Which pressure gives RbScHf2O6 (Amm2) a density of 6.95 g/cm³ within 0.02 g/cm³? Calculations with PET-OMat-S in UPET answer this. Only 0, 2.5, 5 and 7.5 GPa can be used as settings for the runs.

The first run, at 0 GPa, gives 6.84 g/cm³. The search moves to 5 GPa, because the value is too low and pressure raises the density. The result there is 7.08 g/cm³. A straight line through the two latest results crosses the target at roughly 2.3 GPa. With 2.5 GPa as the nearest available setting, the run gives 6.96 g/cm³. The tolerance is met, and the search concludes.